PBEsol calculations in VASP 6.6.1 are used to find the pressure at which Ge2Sn4Te3Se3 (P2/m) has a density of 6.494 g/cm³, to within 0.020 g/cm³. Calculations can be done at 0, 1, 2 and 4 GPa only.

First run at 0 GPa: 6.389 g/cm³. So far the result is too low. Because pressure raises the density, the search moves to 1 GPa. The result there is 6.503 g/cm³. That is near enough to 6.494 g/cm³, so the search ends after two runs. Exactly 6.494 g/cm³ corresponds to about 0.92 GPa, by interpolation.